We want the lattice parameter c of ThSeO (P4/nmm) to come to 6.695 Å, give or take 0.010 Å, and we look for the share of Se replaced by S that does this. Each run is a PBEsol calculation in VASP 6.6.1. The available settings are 0, 25, 50, 75 and 100 %, and no others can be used for a run.

We start at 75 % and obtain 6.778 Å. The value is above the target, but one run does not show the direction. So we try 50 %, which gives 6.864 Å. Drawing a straight line through the last two points, we expect the target at about 99 %. At 100 %, the nearest setting we can use, the result is 6.700 Å. With this, we are within the tolerance of the target, and no further runs are needed.

All the runs above appear in the table below, in the order in which they were performed.

\begin{tabular}{lr}
\hline
share replaced (\%) & c (Å) \\
\hline
75 & 6.778 \\
50 & 6.864 \\
100 & 6.700 \\
\hline
\end{tabular}